### A screen of crystals of two elements for a given minimum direct gap

The aim is to find, among 10 crystals of two elements, one with a minimum direct gap of 1.366 eV (tolerance 0.100 eV). Candidates are calculated one by one using PW91 in FLEUR. Before these calculations, all geometries had been optimised using PBE+D3(BJ). The table below gives the known mean atomic mass for every candidate.

| candidate | structure | mean atomic mass (u) |
|---|---|---|
| InTe | R3m | 121 |
| MgCl2 | CdI2 type | 32 |
| WSe2 | P6_3/mmc | 114 |
| HfSe2 | CdI2 type | 112 |
| MoSe2 | P6_3/mmc | 85 |
| SnSe2 | CdI2 type | 92 |
| MoS2 | P6_3/mmc | 53 |
| CdCl2 | R-3m | 61 |
| Sb2S3 | R-3m | 68 |
| HfS2 | CdI2 type | 81 |

The choice was guided by earlier results for crystals of two elements: where the mean atomic mass is higher, the minimum direct gap is mostly smaller.

The search begins with SnSe2, whose minimum direct gap comes out at 0.804 eV.

As the result falls short of the target, the next candidate has a lower mean atomic mass. HfS2 (81 u) yields 1.776 eV.

Taking the last two results as points on a straight line places the target at a mean atomic mass near 86 u. With 85 u, MoSe2 is the nearest remaining candidate. It gives 1.461 eV.

The result lies within the tolerance, which makes this the crystal being looked for.